**Si3Ge2PbC2 (Cmm2): adjusting the share of Si replaced by Ta to reach a set mean nearest-neighbour distance**

Problem: at which share of Si replaced by Ta does the mean nearest-neighbour distance of Si3Ge2PbC2 (Cmm2) reach 2.1636 Å, within 0.0020 Å? We answer this with PBE calculations in CP2K 2026.2. Calculations are available only at the following settings: 0, 33.3, 66.7 and 100 %.

A first calculation at 0 % returns 2.1220 Å. Since the opening run sat at an end of the available settings and fell short of the target, the search can move in one direction only. The next candidate is 33.3 %, which yields 2.1628 Å. This is within the tolerance, so the search ends.